### Screening crystals of space group Pmmn for a chosen formation energy

Calculations with PET-OMAD-S in UPET 0.3.1 were run on 17 crystals of space group Pmmn, one at a time, to find one whose formation energy reached −0.65 eV/atom within 0.04 eV/atom. The table gives the known mean atomic mass of every candidate.

```
candidate	mean atomic mass (u)
Nb2SiC	56.5
HfNb3Si4	71.2
ZrTiSi2	48.8
PtIr3	192.9
CdSnSbBr	108.2
CuPt	129.3
AlCu3	54.4
Ag2PdSn	110.2
ZrHfN2	74.4
Cu3Sn	77.3
TaAsP	95.6
Nb2S5	49.4
HfTi3Si4	54.3
ScTaZnAs	91.6
CdSnSbCl	97.1
CdSnSbI	119.9
ScGaN2	35.7
```

For crystals of space group Pmmn, earlier results showed mean atomic mass and formation energy rising together: where the mean atomic mass was higher, the formation energy was mostly higher as well. The candidates were chosen accordingly. A first calculation on TaAsP gave a formation energy of −0.46 eV/atom. Above target, so the search went to Cu3Sn, whose mean atomic mass of 77.3 u is lower. Result: −0.02 eV/atom. Against the rule of thumb, the value for Cu3Sn moved further from the target. So the mean atomic mass was not the only factor, and the search continued. Since the value was too high, the next candidate needed a lower mean atomic mass. ZrTiSi2, at 48.8 u, was run and gave −0.63 eV/atom. That matched the target of −0.65 eV/atom within the tolerance, and the search among crystals stopped here.